Among 12 crystals of two elements, we look for a bulk modulus of 43 GPa, within 6 GPa. Calculations with LDA in CP2K handle one candidate at a time. The mean nearest-neighbour distance of every candidate is known from previous calculations. Here they are.

| candidate | mean nearest-neighbour distance (Å) |
|---|---|
| ZrSe2 (Pa-3) | 2.67 |
| InSb (Cmcm) | 2.96 |
| CaTl3 (Cu3Au type) | 3.33 |
| Na2Te (antifluorite) | 3.10 |
| Si3Ge5 (P-43m) | 2.38 |
| CuSe (zinc blende) | 2.33 |
| BP (P6_3/mmc) | 1.84 |
| AlNi (CsCl type) | 2.44 |
| GaN (rock salt) | 2.10 |
| CuTe (rock salt) | 2.69 |
| InTe (C2/m) | 2.84 |
| GeS (rock salt) | 2.65 |

Among crystals of two elements, a larger mean nearest-neighbour distance usually goes with a lower bulk modulus. The search uses this as a guide. Starting with AlNi, we get 190 GPa. This is above the target. A candidate with a larger mean nearest-neighbour distance should help, and CaTl3 has one, at 3.33 Å. Its result is 43 GPa. This crystal matches 43 GPa closely enough. The search is over.